Adjusting thickness of a film with (110) faces to set the mean nearest-neighbour distance of TiN (rock salt)

The aim was a mean nearest-neighbour distance of 2.0899 Å for TiN (rock salt), with a tolerance of 0.0010 Å, reached by varying the thickness of a film with (110) faces. All runs were done in LAMMPS 22 Jul 2025 at the MEAM level. Runs were available for 6, 7.5, 9 and 10.5 Å, and only for these.

The search began at 6 Å, which gave 2.0666 Å. The value from the first run was too low. That run had used an extreme setting, so all remaining settings lay on one side of it, and 7.5 Å came next, giving 2.0795 Å.

Moving in the same direction, the next run was at 10.5 Å, which gave 2.0897 Å. The target was reached at 10.5 Å, with 2.0897 Å. The search took three runs.